This example searches among 10 crystals that contain yttrium. The goal is a density of 5.890 g/cm³, within 0.080 g/cm³. Each run calculates one candidate with r2SCAN+D3(BJ) in the unnamed code. The mean atomic mass is known in advance for each crystal. Here are the values.

```
candidate	structure	mean atomic mass (u)
YGaIn2N4	Cm	55.5
YSc2InN4	I4/mmm	43.7
YAl3O6	R3	26.6
Y3Sc4N7	C2/m	38.9
Y2Bi2AsCl	P3m1	117.7
YVO4	I4_1/a	34.0
YAl4N5	C2/m	26.7
Y3Sc4InN8	Pmmm	42.1
Y3InO6	Pc	47.8
Y2Bi2SbCl	P3m1	125.5
```

For crystals that contain yttrium, earlier results link the two properties: a higher mean atomic mass mostly comes with a higher density. This tells us which candidate to try.

Start with YVO4. Its density is 4.826 g/cm³. This is too low. So we pick a crystal with a higher mean atomic mass: Y2Bi2AsCl, with 117.7 u. It gives 6.557 g/cm³. The result lies above the target. So we turn to YGaIn2N4, which has a lower mean atomic mass of 55.5 u. Its value is 6.156 g/cm³. Too high. We move to a lower mean atomic mass and choose Y3Sc4InN8 (42.1 u). This gives 5.499 g/cm³. The last two results define a straight line. On it, the target falls at a mean atomic mass of about 50.1 u. Y3InO6 comes closest, with 47.8 u, and gives 5.875 g/cm³. This matches the target of 5.890 g/cm³, so this crystal is the answer.